This section looks for a maximum instantaneous d-shell moment of 1.945 μB among 9 crystals that contain chromium, with a tolerance of 0.050 μB. Calculations use PBEsol+DMFT in w2dynamics 1.1.5 on the bands of Quantum ESPRESSO 7.5 and are done one by one. The geometries used here come from a prior r2SCAN relaxation. The calculations assume a paramagnet at 600 K.

The following table gives the maximum lasting d-shell moment of every candidate. The values come from earlier calculations.

| candidate | structure | max. lasting moment of a d shell (μB) |
|---|---|---|
| CrAg2O2 | P-3m1 | 2.89 |
| ZnCr4Ga | P4/nmm | 0.78 |
| CrRh3 | Cu3Au type | 1.98 |
| Cr3Si | Pm-3n | 0.14 |
| Ta4Cr3RuN4 | I4mm | 0.30 |
| CrWSbO | P4/nmm | 3.62 |
| TiCr3N4 | Pm-3m | 2.71 |
| Cr5AlSi4 | P4/mmm | 2.04 |
| CrB | Cmcm | 0.22 |

Earlier results for crystals that contain chromium show that those with a larger maximum lasting d-shell moment mostly have a larger maximum instantaneous d-shell moment. This guides the choice. A first calculation on ZnCr4Ga gives 2.258 μB. The value is above the target, so we pick a smaller maximum lasting d-shell moment. CrB has 0.22 μB and gives 1.873 μB. Linear estimate: a maximum lasting d-shell moment of about 0.32 μB. Nearest candidate left: Ta4Cr3RuN4, with 0.30 μB. Result: 1.942 μB. This crystal is the one that was looked for.